### Searching films with (11-20) faces for a wanted ionisation energy

To find which of 14 films with (11-20) faces has an ionisation energy of 7.054 eV, within 0.100 eV, we run PBEsol calculations in GPAW 26.7.0 on one candidate at a time.

Each candidate's band gap is known from earlier calculations and is shown below.

| candidate | crystal structure | film | band gap (eV) |
|---|---|---|---|
| Y2AlInN4(11-20) | P3m1 | 3.6 Å | 1.48 |
| Ga2AsP(11-20) | R3m | 8.0 Å | 0.91 |
| TlAgSe2(11-20) | R3m | 4.3 Å | 0.97 |
| Cd2TeSe(11-20) | P3m1 | 6.7 Å | 1.71 |
| MgGeO3(11-20) | R-3 | 7.4 Å | 2.65 |
| GaInBiAs(11-20) | R3m | 8.8 Å | 0.58 |
| CsBiF6(11-20) | R-3 | 12.0 Å | 3.25 |
| MgZnO2(11-20) | R-3m | 7.5 Å | 0.92 |
| CaBe2As2(11-20) | P-3m1 | 3.9 Å | 1.90 |
| AuGe2SbTe5(11-20) | P3m1 | 4.2 Å | 0.41 |
| NaInSe2(11-20) | R-3m | 6.0 Å | 0.95 |
| Be2CdHgS4(11-20) | P3m1 | 5.6 Å | 2.07 |
| Sn2PbS3(11-20) | P-3m1 | 8.2 Å | 0.85 |
| CdPbTe2(11-20) | R-3m | 4.4 Å | 0.99 |

Earlier results show a rule for films with (11-20) faces: if the band gap is larger, the ionisation energy is mostly higher too. The choice follows this rule. Starting with AuGe2SbTe5(11-20), we get an ionisation energy of 4.336 eV. This lies below the target. A crystal with a larger band gap comes next, namely CaBe2As2(11-20) (1.90 eV), and the result is 4.543 eV. Too low. We pick a crystal with a larger band gap, CsBiF6(11-20) (3.25 eV), and get 9.555 eV. From the last two results, a linear estimate gives a band gap of about 2.58 eV. We take MgGeO3(11-20), the nearest remaining crystal at 2.65 eV, and get 7.039 eV. This is the crystal we were looking for.